Searching crystals that contain sulfur for a target minimum direct gap

The target is a minimum direct gap of 0.7 eV, within 0.1 eV. There are 16 crystals that contain sulfur to choose from. Candidates are calculated one by one, using LAK in VASP 6.6.1. The crystal structures were relaxed beforehand with PBEsol. The table lists the mean atomic mass of each candidate. These values are already known.

\begin{tabular}{lr}
\hline
candidate & mean atomic mass (u) \\
\hline
Zn6TeS5 (P3m1) & 56.68 \\
Au3PS4 (Pmn2\_1) & 93.77 \\
Ba3Zr2S7 (I4/mmm) & 68.24 \\
ScZn2S3F (P-6m2) & 41.56 \\
Ge5Te2Se2S (R3m) & 80.84 \\
Cd2PbS3 (Cmmm) & 88.03 \\
Mg2Hg3S5 (Imm2) & 81.07 \\
Cd5HgSeS5 (P3m1) & 83.49 \\
NaBiS2 (I4\_1/amd) & 74.02 \\
SrC2S2N2 (C2/c) & 29.11 \\
LiAg2PS4 (I-42m) & 47.74 \\
Zn2TeS (R3m) & 72.60 \\
LiLu4GaS8 (F-43m) & 73.79 \\
Zn7Se2S5 (I-4m2) & 55.42 \\
Pb4Se3S (Pm-3m) & 137.22 \\
Cd5Te2SeS2 (R3m) & 96.03 \\
\hline
\end{tabular}

Among crystals that contain sulfur, a higher mean atomic mass mostly goes with a smaller minimum direct gap. Earlier results show this. We use it to pick the next candidate.

The search begins with ScZn2S3F. The minimum direct gap is 2.3 eV. The result is above the target. A crystal with a higher mean atomic mass is needed. Cd5HgSeS5 has a mean atomic mass of 83.49 u, and it gives 1.2 eV. The last two results define a straight line. That line meets the target at a mean atomic mass near 102.55 u. So Cd5Te2SeS2 is next, at 96.03 u. It yields 0.7 eV. This crystal meets the target of 0.7 eV. The search is complete.